For ZrHfO4 (P-4m2), we look for the biaxial strain in the (001) plane that brings the minimum direct gap to 6.46 eV, allowing a tolerance of 0.02 eV. Each run is a calculation with HSE06@PBE in GPAW 26.7.0. Before these calculations, the structures had been relaxed with a different method, PBE. We should keep in mind that runs can only be made at the following settings: -1.6, -0.8, 0, +0.8 and +1.6 %.

Starting at 0 %, we find 6.35 eV. The value is below the target. With a single point the direction is not yet known, so a second run follows at +0.8 %. It gives 6.26 eV.

The straight line through the two most recent results crosses the target close to -0.98 %. So we run at -0.8 %, the nearest setting, and get 6.41 eV. Treating the last two runs as lying on a straight line, the target falls at about -1.33 %. At -1.6 %, the nearest available setting, we find 6.47 eV. The result is close enough to the target of 6.46 eV, and no further runs are needed.